## Matching a desired Young's modulus within crystals of space group P-43m

This study searches 11 crystals of space group P-43m for a Young's modulus of 144.4 GPa within 6.0 GPa. Each candidate is evaluated in turn with PET-OMAD-S as implemented in UPET.

Earlier calculations provide the volume per atom for every candidate, as summarised in the following table.

```
candidate    volume per atom (Å³)
Li4Zn4As3P                   16.5
Mg4Ag4BiSb3                  23.0
Ga3AlAs4                     22.8
Ga4AsN3                      13.8
Y3ScNi4Bi4                   21.2
Cu4ICl3                      20.3
Ga4PN3                       13.3
Al3GaP4                      20.4
K7NaSe4                      35.4
AlB3As4                      15.9
CdHg3S4                      25.2
```

Among crystals of space group P-43m, previous calculations show that a larger volume per atom generally accompanies a lower Young's modulus. The selection is informed by this correlation.

1. For the first candidate, Cu4ICl3, the calculated Young's modulus is 33.3 GPa.
2. As this falls short of the target, a crystal with a smaller volume per atom is chosen next: Ga4PN3, with 13.3 Å³, which gives 198.7 GPa.
3. A straight line through the last two results places the target at a volume per atom of about 15.6 Å³. Of the remaining candidates, AlB3As4 (15.9 Å³) comes closest and gives 174.8 GPa.
4. The result is above the target, so Li4Zn4As3P, with a larger volume per atom of 16.5 Å³, is calculated next and gives 106.5 GPa.

The search concludes without identifying a suitable crystal. The data gathered so far, together with the search criterion, place the required volume per atom in the range 15.9 Å³ to 16.5 Å³, yet no candidate still awaiting calculation lies in this range. The nearest value, 174.8 GPa, belongs to AlB3As4.